The lattice parameter a of FeB4 (Pnnm) and the share of B replaced by C needed to reach a given value

We now ask at which share of B replaced by C the lattice parameter a of FeB4 (Pnnm) reaches 4.6791 Å, to within 0.0090 Å, and we answer this with calculations using PET-OMat-S in UPET 0.3.1. The only settings at which we can run the calculation are 0, 3.12, 6.25 and 12.5 %.

Our first run is made at 0 % and returns 4.5007 Å. A value that is too low at an end of the range tells us which way to go, since settings exist on one side only. The next step is 6.25 %, and this run gives 4.5502 Å. Since the last step helped but did not reach the target, we go further, to 12.5 %, where the calculation gives 4.6837 Å. Since this is within the tolerance of the target, the search ends at this point.